## Tuning the mean nearest-neighbour distance of ZrTi2Pb3O9 (Pmm2) by biaxial strain in the (001) plane

Calculations with PET-OMat-S in UPET were used to determine at which biaxial strain in the (001) plane the mean nearest-neighbour distance of ZrTi2Pb3O9 (Pmm2) came to 2.036 Å, within 0.001 Å. Runs were possible at -0.8, 0, +0.8 and +1.6 % and at no intermediate or further settings.

At 0 %, the first run gave 2.027 Å. At this stage the result was too low. It is known that stretching a crystal usually moves its atoms apart, so the search moved to +0.8 %. There the value was 2.031 Å. A straight line through the last two runs reached the target at about +1.80 %. The nearest available setting was +1.6 %, which gave 2.036 Å. This was within the tolerance, and the search ended there.

All runs described above are listed below in the order in which they were carried out.

```
strain (%),mean nearest-neighbour distance (Å)
0,2.027
0.8,2.031
1.6,2.036
```